We want to find the pressure at which the mean nearest-neighbour distance of HgSe (zinc blende) comes to 2.649 Å, to within 0.002 Å, and use PBEsol calculations in ABINIT 10.8.3 for this purpose. The calculations can only be run at the following settings: 0, 0.5, 1 and 2 GPa.

A first calculation at 2 GPa yields 2.624 Å.

Our current result is too low. We know from physics that pressure usually brings the atoms closer together. This points to 1 GPa as the next setting, and the calculation gives 2.639 Å.

Drawing a straight line through the last two results, we expect the target near 0.33 GPa. We run the closest available setting, 0.5 GPa, and obtain 2.646 Å.

We continue in the same direction to 0 GPa, since the last step did not go far enough, and obtain 2.655 Å.

The search therefore ends without a setting that reaches the target within the tolerance. The results for 0 GPa and 0.5 GPa, which sit next to each other in the range, bracket the target of 2.649 Å, but both lie outside the tolerance. The best we can report is 0.5 GPa, with 2.646 Å, and a linear interpolation places the target at roughly 0.33 GPa.

The runs described above are listed in the next table in the order in which they were made.

```json
[
  {"pressure (GPa)": 2, "mean nearest-neighbour distance (Å)": 2.624},
  {"pressure (GPa)": 1, "mean nearest-neighbour distance (Å)": 2.639},
  {"pressure (GPa)": 0.5, "mean nearest-neighbour distance (Å)": 2.646},
  {"pressure (GPa)": 0, "mean nearest-neighbour distance (Å)": 2.655}
]
```